Search among crystals of space group P3m1 for a prescribed elastic constant C11

The search covers 12 crystals of space group P3m1, with the aim of finding an elastic constant C11 of 281.90 GPa (tolerance 10.00 GPa). Candidates were calculated one after another with PET-OMat-S in UPET 0.3.1.

The table below lists the mean nearest-neighbour distance of each candidate as known from earlier calculations.

```
candidate     mean nearest-neighbour distance (Å)
Fe2NCl                                      1.984
Zn2HgTe3                                    2.708
Co2RhRu                                     2.516
Ge2SnTe2Se                                  2.851
Zn2CdTeS2                                   2.471
Al4Ga4Sb5As3                                2.579
Hg8SeS7                                     2.602
Ga3In3Sb2P4                                 2.538
CoNiPd                                      2.505
Cu2Ag7Sn3                                   2.840
Ni3PdSiGe                                   2.401
AlGa2As3                                    2.486
```

Earlier results for crystals of space group P3m1 show that those with a larger mean nearest-neighbour distance mostly have a lower elastic constant C11. This trend guided the choice of candidates. The calculation for Zn2HgTe3, taken first, yields 65.18 GPa. This is below the target, so a crystal with a smaller mean nearest-neighbour distance was chosen next: Ni3PdSiGe, whose mean nearest-neighbour distance is 2.401 Å. It gives 282.02 GPa. This crystal is the one sought, and the search ends after two runs.